At which biaxial strain in the (100) plane does the minimum direct gap of LuScSi2O7 (C2) come to 4.78 eV, within 0.01 eV? This is answered by PBEsol calculations carried out in the unnamed code. Results can be obtained at 0, +1.2, +2.4 and +3.6 % and at no intermediate or additional settings.

The first run, at +3.6 %, gives 4.48 eV. The opening run at the outermost setting gave too low a value. The search was accordingly continued on the only side left, with +1.2 %, for which 4.78 eV was obtained. This result lies within the tolerance of the target value, so no further runs were made.